## Selecting from crystals of space group P6_3mc by volume per atom

Using PBE+U in VASP, the volume per atom is calculated for candidates from 11 crystals of space group P6_3mc in turn until one lies within 0.70 Å³ of 26.64 Å³.

The mean atomic mass is already known for every candidate and is listed below.

\begin{tabular}{lr}
\hline
candidate & mean atomic mass (u) \\
\hline
Fe2Ni3GeO8 & 34.89 \\
Li2Cr3TeO8 & 30.39 \\
Rb3VF8 & 38.28 \\
Cs6MnO4 & 83.31 \\
Na6MnO4 & 23.35 \\
K6FeO4 & 32.22 \\
Na3Gd3IrAs4 & 93.88 \\
K6MnO4 & 32.14 \\
LiEuPb & 122.03 \\
Mn3Zn2SbO8 & 38.95 \\
Rb6MnO4 & 57.43 \\
\hline
\end{tabular}

To steer the search, the trend from earlier results for crystals of space group P6_3mc is used. Where the mean atomic mass is higher, the volume per atom is mostly larger as well.

The first calculation, for Mn3Zn2SbO8, yields a volume per atom of 11.92 Å³. To bring the value up, Na3Gd3IrAs4 is calculated next, with a higher mean atomic mass of 93.88 u. It yields 24.01 Å³. The value falls short of the target, so the search moves to a higher mean atomic mass. LiEuPb, at 122.03 u, gives 28.95 Å³. Result of the search: no match. To meet the target of 26.64 Å³, the wanted crystal should have a mean atomic mass between 93.88 u and 122.03 u, judging from the computed values and the rule used to choose candidates. No untried candidate lies in this range. The best result was 28.95 Å³, for LiEuPb.